**Matching a target effective hole mass within a set of crystals that contain oxygen**

Our target is an effective hole mass of 5.8 mₑ, within 0.1 mₑ, among 12 crystals that contain oxygen. Candidates are calculated one at a time with PBE+D3(BJ) in CP2K. The following table collects the band gap for each candidate, as obtained in earlier calculations.

```json
[
  {"candidate": "RbO", "structure": "Immm", "band gap (eV)": 1.815},
  {"candidate": "K4Zn3CdO6", "structure": "P1", "band gap (eV)": 1.188},
  {"candidate": "AlGaO3", "structure": "R3m", "band gap (eV)": 1.864},
  {"candidate": "CsAsH2O4", "structure": "P2_1", "band gap (eV)": 3.775},
  {"candidate": "MgCdSn2O6", "structure": "R3", "band gap (eV)": 1.471},
  {"candidate": "Sb2O3", "structure": "P-3m1", "band gap (eV)": 0.302},
  {"candidate": "CsO", "structure": "Immm", "band gap (eV)": 1.695},
  {"candidate": "LiBiO2", "structure": "R-3m", "band gap (eV)": 1.131},
  {"candidate": "SnSiO4", "structure": "C2", "band gap (eV)": 2.462},
  {"candidate": "K2ZnCdO3", "structure": "P2_1", "band gap (eV)": 1.024},
  {"candidate": "LiBiH4O4", "structure": "P2/m", "band gap (eV)": 1.550},
  {"candidate": "Lu2AlGaO6", "structure": "C2/m", "band gap (eV)": 3.337}
]
```

Earlier results for crystals that contain oxygen show that those with a larger band gap mostly have a larger effective hole mass, and we use this to guide the choice among them.

We begin with Sb2O3, whose effective hole mass comes out at 0.9 mₑ.

Being below the target, this calls for a candidate with a larger band gap. Lu2AlGaO6, at 3.337 eV, gives 2.1 mₑ.

This is too low, so we turn to a crystal with a larger band gap: CsAsH2O4, whose band gap is 3.775 eV. It gives 5.9 mₑ.

This is close enough to 5.8 mₑ to satisfy the tolerance, and we take this crystal as the result.